A crystal with a target effective hole mass from a set of crystals that contain tellurium

We screen 11 crystals that contain tellurium for an effective hole mass of 0.26 mₑ, within 0.03 mₑ, calculating one candidate after another with r2SCAN+D3(BJ) in VASP. Earlier calculations give the minimum direct gap of each candidate, listed below.

```
candidate          minimum direct gap (eV)
Bi3SbTe4Se2 (Pm)                     0.444
AlTe (C2/m)                          1.971
In2TeSe (C2/m)                       0.979
In6Te2Se3S (Cm)                      0.835
Bi3SbTe3Se3 (Cm)                     0.398
As2Te3 (C2/m)                        0.647
Ga2In6Te3Se5 (Pm)                    0.575
P2Te2S (R-3m)                        0.827
Bi2As4Te8Se (Cm)                     0.500
Mo2TeSeS2 (P3m1)                     1.224
TeBr2 (rutile)                       1.006
```

Earlier results for crystals that contain tellurium show that those with a larger minimum direct gap mostly have a larger effective hole mass, which guides the choice.

The search begins with Ga2In6Te3Se5, at 0.22 mₑ.

To raise the result, As2Te3 is chosen for its larger minimum direct gap of 0.647 eV. It gives 0.15 mₑ.

With As2Te3, the result moved away from the target despite its minimum direct gap. The minimum direct gap is thus only a partial guide, and the search proceeds. Since the value falls short of the target, P2Te2S follows, with a larger minimum direct gap (0.827 eV) and a result of 0.25 mₑ.

This is within tolerance of the target, 0.26 mₑ, so this crystal is the one sought. The search took three runs.